Searching crystals that contain strontium for a wanted band gap on the k-point mesh

Here the search runs over crystals, not settings: 13 crystals that contain strontium, each calculated in turn with PBE+U in VASP, until one has a band gap on the k-point mesh of 1.43 eV within 0.10 eV. A gap below 0.1 eV counts as zero.

Each candidate's formation energy is known from earlier calculations and is shown below.

<table>
<tr><th>candidate</th><th>formation energy (eV/atom)</th></tr>
<tr><td>Ba3Sr2Cr5O14 (P-3m1)</td><td>−2.635</td></tr>
<tr><td>SrCaV4O8 (Imm2)</td><td>−2.598</td></tr>
<tr><td>Sr2Mn3F10 (C2/m)</td><td>−3.398</td></tr>
<tr><td>Sr3CoSi2O8 (C2/c)</td><td>−3.105</td></tr>
<tr><td>Sr3ScFeO6 (R-3c)</td><td>−3.022</td></tr>
<tr><td>Sr4ZrMn3O12 (Cmmm)</td><td>−2.764</td></tr>
<tr><td>SrYNi2O5 (P4/mmm)</td><td>−2.325</td></tr>
<tr><td>Sr3Cr2IrO9 (C2/c)</td><td>−2.461</td></tr>
<tr><td>Sr3V2NiO9 (P-3m1)</td><td>−2.699</td></tr>
<tr><td>SrVBO4 (Ccc2)</td><td>−2.892</td></tr>
<tr><td>Sr2Cr2O5 (Pbam)</td><td>−2.646</td></tr>
<tr><td>Sr6Gd2W3O18 (R-3m)</td><td>−3.042</td></tr>
<tr><td>Sr2Eu2Pd7Sn9 (P-4m2)</td><td>−0.660</td></tr>
</table>

We can use a trend from earlier results: in crystals that contain strontium, a higher formation energy usually comes with a smaller band gap on the k-point mesh.

Candidate one is SrCaV4O8, and its band gap on the k-point mesh is 1.17 eV. The result is below the target, so we move to a lower formation energy. The crystal Sr3V2NiO9, at −2.699 eV/atom, gives 1.47 eV. This crystal meets the target within the tolerance, and the search ends after two runs.